Searching among crystals that contain magnesium for a prescribed elastic constant C11

Among 14 crystals that contain magnesium, we look for one whose elastic constant C11 comes to 28 GPa within 4 GPa, calculating the elastic constant C11 with PBE+D3(BJ) in VASP for one candidate after another. As a starting point, the following table lists the volume per atom for each candidate, as known from earlier calculations.

| candidate | structure | volume per atom (Å³) |
|---|---|---|
| Mg2AsI | R3m | 30.642 |
| MgSnO2 | I4mm | 17.030 |
| MgTe | rock salt | 25.329 |
| Mg2AsBr | R3m | 27.901 |
| Mg3Te2Se | P3m1 | 30.421 |
| MgZnAsI | P3m1 | 28.456 |
| MgBr2 | R-3m | 26.464 |
| MgCl2 | CdI2 type | 22.070 |
| Mg2IBr3 | P3m1 | 28.095 |
| MgHgI4 | P-4m2 | 39.822 |
| MgAgF3 | cubic perovskite | 12.228 |
| Li2MgO2 | P-3m1 | 8.309 |
| KMgF3 | cubic perovskite | 12.881 |
| Mg2PCl | R3m | 24.390 |

Earlier results for crystals that contain magnesium show that those with a larger volume per atom mostly have a lower elastic constant C11. This guides the choice among the candidates. A first calculation, for Mg3Te2Se, gives 61 GPa. To bring the result down, a crystal with a larger volume per atom is chosen, namely MgHgI4 at 39.822 Å³, and it yields 30 GPa. The value lies within the tolerance, so this is the crystal the search was meant to find.